For WS2 (R3m), which share of W replaced by V brings the maximum gap near the Fermi level to 0.76 eV, within 0.01 eV? We calculate it with PBE+D3(BJ), using GPAW 26.7.0. The available runs are at 0, 8.33, 14.29 and 25 % only.

The first run, at 25 %, gives 0.68 eV. The first run used a setting at the end of the range. Its result was too low. Only settings on one side remain. The next run uses 8.33 %. It gives 0.82 eV.

A straight line through the last two runs reaches the target at about 15.5 %. The nearest available setting is 14.29 %, and it gives 0.77 eV. That lands within the tolerance around the target 0.76 eV, and we stop.